**Screening of crystals of space group P4mm that contain oxygen for a target minimum direct gap**

Among 12 crystals of space group P4mm that contain oxygen, one with a minimum direct gap of 0.5 eV, within 0.1 eV, is to be found. Candidates are calculated one at a time with r2SCAN in GPAW. Earlier calculations give the following values of formation energy for the candidates.

| candidate | formation energy (eV/atom) |
|---|---|
| NaPb2BiO6 | -1.098 |
| TaInAg2O5 | -1.473 |
| ZrTiGe2O6 | -2.348 |
| LaYCu2Te2O2 | -2.052 |
| BaSrTi2O6 | -3.402 |
| NaZr2BiO6 | -2.770 |
| Sr2ZrHfO6 | -3.585 |
| NbInAg2O5 | -1.427 |
| ZrSnPb2O6 | -2.147 |
| CaHfPb2O6 | -2.257 |
| CaTiO3 | -3.371 |
| ZrHfPb2O6 | -2.727 |

Earlier results for crystals of space group P4mm that contain oxygen show that those with a higher formation energy mostly have a smaller minimum direct gap. This was used to guide the choice.

For ZrHfPb2O6, taken first, the minimum direct gap is 2.9 eV.

Since the last value exceeds the target, a candidate with a higher formation energy is chosen. NbInAg2O5 (-1.427 eV/atom) gives 0.5 eV.

This crystal meets the target. The search was completed in two runs.